Finding the pressure that gives ZnS (wurtzite) a set shortest interatomic distance

Search over pressure for ZnS (wurtzite): the shortest interatomic distance should come to 2.19 Å within 0.02 Å. Calculations: PBE, the unnamed code. The available settings are 0, 0.9, 15 and 30 GPa, and no runs can be made at other values.

Initial setting 0 GPa gives 2.36 Å. Current value: too high. It is known that pressure usually brings the atoms closer together. This points to 15 GPa as the next setting, and it gives 2.24 Å. Right direction, not far enough. Next at 30 GPa: 2.16 Å. The search ends without a match. 15 GPa and 30 GPa are neighbours among the available settings, and their results bracket 2.19 Å without either falling within the tolerance. Closest is 30 GPa, with 2.16 Å. Linear interpolation puts the target at about 24.38 GPa.